We calculate the minimum direct gap of SiPbC2 (P3m1) with PBE in GPAW at several values of the biaxial strain in the (0001) plane, and stop when it reaches 0.536 eV within 0.020 eV. We restrict the search to -3, -2, -1 and 0 %, since the setup allows runs at these settings only.

We begin with a run at -1 %, which gives 0.588 eV. This is too high, and one run does not show which way to go, so we make a second run at -3 %. It gives 0.367 eV. With the target bracketed by -3 % and -1 %, we choose -2 % next and obtain 0.490 eV. The results for the neighbouring settings -2 % and -1 % straddle 0.536 eV, and neither is close enough. The search settles on -2 %, the closer of the two, with 0.490 eV. A linear fit between them reaches the target at about -1.5 %.

The next table summarizes all runs described above, in the order in which we carried them out.

| strain (%) | minimum direct gap (eV) |
|---|---|
| -1 | 0.588 |
| -3 | 0.367 |
| -2 | 0.490 |